# Selection among crystals with the Heusler structure that contain palladium by maximum zone-centre phonon frequency without LO shift

Among 9 crystals with the Heusler structure that contain palladium, a crystal is sought whose maximum zone-centre phonon frequency without LO shift is 332.04 cm⁻¹ ± 9.00 cm⁻¹. Candidates are calculated one by one with PET-MAD-S 1.6 in UPET. Known mean nearest-neighbour distance of the candidates (earlier calculations):

```
candidate,mean nearest-neighbour distance (Å)
Ag2PdSn,2.852
LiGa2Pd,2.649
LiPd2Sn,2.727
Zr2ZnPd,2.884
LiIn2Pd,2.840
Hf2ZnPd,2.848
LiPd2Ge,2.610
LiCdPd2,2.720
LiGaPd2,2.601
```

Among crystals with the Heusler structure that contain palladium, a larger mean nearest-neighbour distance has in earlier results mostly gone with a lower maximum zone-centre phonon frequency without LO shift. The choice of candidates follows this rule.

1. The first run, on Ag2PdSn, yields 148.49 cm⁻¹.
2. The result falls short of the target. The next candidate has a smaller mean nearest-neighbour distance: LiGa2Pd (2.649 Å), giving 354.46 cm⁻¹.
3. Since the value lies above the target, LiCdPd2 is chosen for its larger mean nearest-neighbour distance of 2.720 Å. It yields 328.20 cm⁻¹.

This crystal is the one sought, and the search ends after three runs.